Searching crystals of space group P4/mmm that contain silver for a given transverse speed of sound

One of 8 crystals of space group P4/mmm that contain silver is to be found whose transverse speed of sound is 1.754 km/s, to within 0.030 km/s. MACE-MPA-0 calculations in MACE treat one candidate at a time.

The mean nearest-neighbour distance of each candidate is known from earlier calculations and listed below.

| candidate | mean nearest-neighbour distance (Å) |
|---|---|
| In5Ag | 3.178 |
| InNiCuAg | 2.702 |
| Mn2NiAg | 2.611 |
| AgPd | 2.861 |
| Mg2AgAu | 2.869 |
| Cu5Ag | 2.569 |
| TiAlAg2 | 2.796 |
| MnAl2Ag | 2.637 |

Since earlier results for crystals of space group P4/mmm that contain silver mostly pair a larger mean nearest-neighbour distance with a lower transverse speed of sound, the search is guided by the mean nearest-neighbour distance.

1. For MnAl2Ag, the first candidate, the transverse speed of sound is 2.704 km/s.
2. Since the value is too high, the next candidate has a larger mean nearest-neighbour distance: Mg2AgAu, with 2.869 Å. Result: 1.775 km/s.

This is the crystal sought, and the search stops here after two runs.